Calculations with LAK in VASP 6.6.1 are used to determine the biaxial strain in the (001) plane at which Ba2ZrTiO6 (P4/mmm) has a minimum direct gap of 2.575 eV, to within 0.006 eV. All calculations start from crystal structures that were first relaxed with PBE. Calculations are available only at the following settings: -4.5, -3, -1.5 and 0 %.

The search opens with a run at 0 %, which gives 2.529 eV.
With the extreme setting already giving too low a value, the search can only proceed in one direction. The next run therefore uses -1.5 %, and the value it gives is 2.579 eV.
That result is close enough to the target, so no further runs are needed. In total the search took two runs.